# Longitudinal speed of sound across crystals that contain carbon and the search for a target value

The question here is which of 10 crystals that contain carbon has a longitudinal speed of sound of 9.391 km/s, within 0.100 km/s. The longitudinal speed of sound is calculated with PBEsol in the unnamed code, one candidate at a time.

Earlier calculations give the volume per atom for every candidate, as follows:

| candidate | volume per atom (Å³) |
|---|---|
| CrMoCN (P-6m2) | 8.983 |
| V3WSi2C2 (P3m1) | 11.467 |
| ZrHfAsC (P3m1) | 15.788 |
| ZrTa4C5 (C2/m) | 11.240 |
| Nb4C3N (Fmm2) | 11.146 |
| Ta2AlC (R3m) | 14.120 |
| Nb4MoCN4 (P3m1) | 10.607 |
| Hf3C2N (I4/mmm) | 11.966 |
| SiSnC2 (P3m1) | 13.033 |
| VWCN (P3m1) | 9.432 |

Among crystals that contain carbon, a larger volume per atom has mostly gone with a lower longitudinal speed of sound in earlier results. That helped decide which candidate to try.

The first candidate was Nb4C3N, with a longitudinal speed of sound of 7.954 km/s. Too low, so the search moved to a smaller volume per atom. The next candidate, CrMoCN with 8.983 Å³, gave 9.433 km/s. That matches the target of 9.391 km/s within the tolerance, so this is the crystal I was looking for. It took two runs to find it.